The search covers 12 crystals of space group P2/m that contain platinum, of which one with a density of states near the Fermi level of 0.876 states/eV per atom, to within 0.040 states/eV per atom, is required. Each candidate is calculated individually with PBE in VASP.

For each candidate, the volume per atom has been determined in earlier calculations. These values are collected below.

```
candidate   volume per atom (Å³)
Zn3Pt4Ge3                  17.01
Au2PdPt                    16.60
Zn3Pt4Sn3                  18.96
Fe2NiPt                    12.76
Ag3Pt                      17.21
Zn3Pt4Si3                  16.01
CoNiPt                     12.67
Ni3Pt                      12.45
Mn3Co2Pt5                  14.28
Cu5Pt                      12.73
NbPtTe2Se2                 26.76
Al3Pt                      16.84
```

The choice is guided by a trend in earlier results for crystals of space group P2/m that contain platinum: those with a larger volume per atom mostly show a lower density of states near the Fermi level.

The first calculation, for Au2PdPt, gives a density of states near the Fermi level of 0.637 states/eV per atom. Being too low, this value points to a crystal with a smaller volume per atom. Mn3Co2Pt5, with 14.28 Å³, is calculated next and gives 0.827 states/eV per atom. A straight line through the last two results places the target at a volume per atom of about 13.68 Å³. Of the remaining candidates, Fe2NiPt comes closest, with 12.76 Å³, and gives 0.888 states/eV per atom. This crystal thus satisfies the criterion, and the search ends here.